At what pressure does TiO2 (C2/m) reach a lattice parameter b of 3.725 Å, to within 0.002 Å? Calculations with PET-OMat-S in UPET can settle this. The settings available are 0, 2, 4 and 6 GPa. No other values can be run.

The run at 4 GPa is the starting point, and it yields 3.735 Å. The value so far is too high. Since pressure usually shortens the lattice parameters, the next setting to try is 6 GPa, and that gives 3.724 Å. That meets the target within the tolerance, and the search ends here.